Pressure and the density of Nb3WO8 (Immm)

At which pressure does the density of Nb3WO8 (Immm) reach 7.598 g/cm³, within 0.020 g/cm³? Calculations with PBEsol in VASP answer this. Only the settings 0, 5, 10 and 20 GPa are available for runs.

We start at 0 GPa. The result is 7.116 g/cm³. The current result is too low. Because pressure raises the density, the search turned to 10 GPa, which gave 7.368 g/cm³. The last two runs suggest, on a straight line, about 19.1 GPa. So the next run is at 20 GPa, the nearest setting. It gives 7.593 g/cm³. The value falls within the tolerance. The search took three runs in all.